Using PBE in CP2K 2026.2, we searched for the thickness of a film with (11-20) faces at which the minimum direct gap of CdHgS2 (R3m) came to 1.163 eV, within 0.030 eV. Because runs were possible at 4.2, 6.3, 8.4 and 10.5 Å only, the search was restricted to this set of settings.

The first setting tried was 6.3 Å, and the result was 1.311 eV. The value was above the target. Since one run could not show the direction, a second run was made at 10.5 Å, which gave 0.977 eV. Since the target fell between the values at 6.3 Å and 10.5 Å, I chose 8.4 Å, which lies between them. This gave 1.156 eV. The result was within the tolerance, and the search ended here after three runs.